**Share of Ti replaced by V needed for a chosen distance to the site's neighbours in TiSi2 (Fddd)**

Target: a distance to the site's neighbours of 2.6700 Å for TiSi2 (Fddd), within 0.0030 Å. Setting: share of Ti replaced by V. Method: MACE-MPA-0 in MACE 0.3.16. Runs can be done only at 0, 8.33, 12.5 and 25 %, and at no other settings.

First up is 12.5 %, giving 2.6261 Å. Since the result is below the target and one run cannot show the way, the next run is at 8.33 %. It comes out at 2.6311 Å. Right direction, but still short of the target. The next run is further along, at 0 %, and gives 2.6697 Å. That is within tolerance of the target, so the search stops here after three runs.